**Finding the strain along [010] under uniaxial stress that gives SiGe3Sn2 (Cm) a target volume per atom**

The task is to find the strain along [010] under uniaxial stress that gives SiGe3Sn2 (Cm) a volume per atom of 26.285 Å³, to within 0.010 Å³. The runs use r2SCAN in VASP. Calculations are available only at the following settings: 0, +0.5, +1 and +1.5 %.

At +1 %, the result is 26.207 Å³. So far the result is too low. It is known that stretching a crystal usually gives it more volume. The search therefore continues with +1.5 % and obtains 26.286 Å³. With this value inside the tolerance, no further runs are needed. Between the runs, an interpolation places 26.285 Å³ at about +1.494 %.